Runs with PBE in GPAW are made on 15 crystals with the half-Heusler structure, one candidate at a time, to find one with an elastic constant C44 of 80.73 GPa to within 3.00 GPa.

The table below gives the formation energy of every candidate, taken from earlier calculations.

| candidate | formation energy (eV/atom) |
|---|---|
| TiNiSi | −0.77 |
| LiMgSb | −0.37 |
| ScAuSn | −0.78 |
| TiFeP | −0.69 |
| TiPtSi | −0.92 |
| GaAgSi | 0.17 |
| TaNiSi | −0.33 |
| HfNiGe | −0.74 |
| IrMoSi | −0.27 |
| VNiSi | −0.33 |
| VRuSi | −0.24 |
| ZrCoP | −1.00 |
| LiMgSn | −0.11 |
| MgAuSn | −0.46 |
| NbNiSi | −0.39 |

For crystals with the half-Heusler structure, earlier data show a lower elastic constant C44 mostly accompanying a higher formation energy. That trend informs which candidate comes next.

A first run on NbNiSi returns an elastic constant C44 of 76.00 GPa.

That is too low, so a crystal with a lower formation energy is next: MgAuSn, whose formation energy is −0.46 eV/atom. It gives 31.28 GPa.

The rule of thumb fails for MgAuSn, whose result is further off than before. So more than formation energy is at work here. Carrying on. As the result is below the target, the next candidate should have a lower formation energy. ZrCoP, at −1.00 eV/atom, comes out at 77.80 GPa.

This crystal meets the target of 80.73 GPa, so no further candidates need checking.